### Picking a crystal by its Young's modulus among crystals of space group P4/mmm

Which of these 12 crystals of space group P4/mmm has a Young's modulus of 152 GPa, within 7 GPa? We calculate the Young's modulus one candidate at a time with SevenNet-l3i5 in SevenNet.

Here is the formation energy of each candidate, as found in earlier calculations.

\begin{tabular}{lr}
\hline
candidate & formation energy (eV/atom) \\
\hline
BaSr5GaBiO2 & -1.42 \\
Al4Co3Pt & -0.73 \\
Ti4Co5Pt & -0.39 \\
NbSe2F & -1.08 \\
Mg4GeSn & -0.22 \\
Sr2NbAlO6 & -2.90 \\
Ba2ScTaO6 & -3.13 \\
ZrGe2SnO6 & -1.45 \\
CaSnPb2 & -0.33 \\
SrHf2PbO6 & -2.95 \\
Fe3Pd2 & -0.11 \\
Al4CoRhIr2 & -0.91 \\
\hline
\end{tabular}

Earlier results for crystals of space group P4/mmm show that those with a higher formation energy mostly have a lower Young's modulus. We use this to choose the next candidate. We start with Sr2NbAlO6: 243 GPa. Too high, which points to a higher formation energy. ZrGe2SnO6, at -1.45 eV/atom, gives 149 GPa. This is the crystal we were after, found after two runs.